Searching films that contain silicon for a target ionisation energy

We look for an ionisation energy of 8.284 eV, within 0.100 eV, among 9 films that contain silicon. One crystal is calculated at a time. The method is PBEsol, and the program is SIESTA. Before these calculations, all structures had been relaxed with PBE. Each candidate has a known band gap from previous calculations. The table shows these values.

```
candidate       crystal structure             film  band gap (eV)
Si2GeSn(11-20)                R3m  4.1 Å, H-capped            2.0
ZrSiC2(11-20)                 R3m            6.6 Å            0.7
SiO2(001)                P4_2/mnm            4.0 Å            1.7
SiGeO4(100)                  P2_1            4.4 Å            3.9
SiC(10-10)                 P6_3mc  8.0 Å, H-capped            2.7
ZnSiN2(11-20)                P3m1           13.8 Å            0.9
TiSiO4(100)                  Cmmm           12.6 Å            1.3
Si2Ge(11-20)                 P3m1  7.9 Å, H-capped            1.2
MgSiP2(010)                Pna2_1            8.1 Å            1.6
```

For films that contain silicon, earlier data link band gap and ionisation energy. A larger band gap mostly comes with a higher ionisation energy. The search follows this link. First, SiC(10-10) is calculated. It gives 5.026 eV. This lies below the target. Next is SiGeO4(100), whose band gap is larger, at 3.9 eV. Its result is 8.271 eV. This crystal reaches 8.284 eV within the tolerance. The search stops here.